Finding a crystal with a given minimum direct gap among crystals that contain silicon

It was to be found which of 9 crystals that contain silicon reaches a minimum direct gap of 1.6 eV, within 0.2 eV. For this, the candidates were calculated one at a time with MS1, using VASP 6.6.1. For each candidate, the mean atomic mass, which was known beforehand, is given in the following table.

```
candidate           mean atomic mass (u)
SiGe (P-6m2)                       50.36
Si9Sn (I-4)                        37.15
Si3N4 (P6_3/m)                     20.04
CdCu2SiTe4 (I-42m)                 97.25
SiS2 (I-42d)                       30.74
SiC (P6_3mc)                       20.05
Si9C (I-4)                         26.48
Si3GeO8 (Pmmm)                     23.74
SiSn (P6_3mc)                      73.40
```

The candidates were chosen with the help of earlier results for crystals that contain silicon, in which a higher mean atomic mass mostly goes together with a smaller minimum direct gap.

First, CdCu2SiTe4 was calculated, with a result of 0.7 eV.

Too low, so the search moved to a lower mean atomic mass, choosing SiGe at 50.36 u. It gave 0.7 eV.

Too low a result was obtained, and the next candidate, Si9Sn, was picked for its lower mean atomic mass of 37.15 u. Its result is 1.7 eV.

The tolerance is met, so this is the crystal that was being looked for.